A target shear modulus among crystals of three elements

Which of 9 crystals of three elements has a shear modulus of 118.5 GPa, within 6.0 GPa? The shear modulus is calculated with PET-MAD-S 1.6 in UPET for one candidate at a time.

The table below lists the volume per atom of every candidate, taken from earlier calculations.

```
candidate  structure  volume per atom (Å³)
Cd5Pb3Te8         Cm                 35.98
W3Si4Ge2        C2/m                 13.91
Al2AsP          Ima2                 21.70
ZrTaV4         F-43m                 15.76
ZrSiO         P4/nmm                 13.27
TiAl3N4        P-43m                 10.89
VMoN2           Imm2                  9.33
Al6AsP5         P3m1                 20.91
B3PN2          I-4m2                  7.60
```

Among crystals of three elements, a larger volume per atom mostly goes with a smaller value of shear modulus, according to earlier results. The search makes use of this.

The search starts with Al2AsP, whose shear modulus comes out as 43.4 GPa. Too low a value calls for a smaller volume per atom, so ZrSiO (13.27 Å³) follows. It gives 116.5 GPa. The crystal therefore meets the requirement, and no further candidate is examined.